This search covers 8 films that contain aluminium. The goal is a surface energy of 0.759 J/m² within 0.010 J/m², and we calculate candidates one at a time using HSE06 in the unnamed code. From earlier calculations, the mean nearest-neighbour distance is already known for every candidate:

```
candidate          crystal structure    film  mean nearest-neighbour distance (Å)
AlSiP3(001)                     Pnma   9.1 Å                                 2.24
ZnAlPS(11-20)                    R3m  13.4 Å                                 2.31
AlWO4(110)                      C2/m  14.5 Å                                 1.87
Al2Ga3SbP4(11-20)                R3m   3.9 Å                                 2.32
AlAgO2(10-10)               P6_3/mmc   5.0 Å                                 1.90
GaAlAs2(110)                   I-42d  18.0 Å                                 2.45
AlAgHg2S4(100)                 I-42m   8.6 Å                                 2.32
AlCuO2(10-10)               P6_3/mmc   4.9 Å                                 1.83
```

For films that contain aluminium, earlier calculations suggest that the mean nearest-neighbour distance and the surface energy tend to move in opposite directions: a larger mean nearest-neighbour distance mostly means a lower surface energy. That guides which candidate to try.

We start with AlAgHg2S4(100), which gives a surface energy of 0.342 J/m².

Below the target. AlAgO2(10-10) has a smaller mean nearest-neighbour distance, 1.90 Å, and gives 0.766 J/m².

This crystal meets the requirement, which finishes the search after two runs.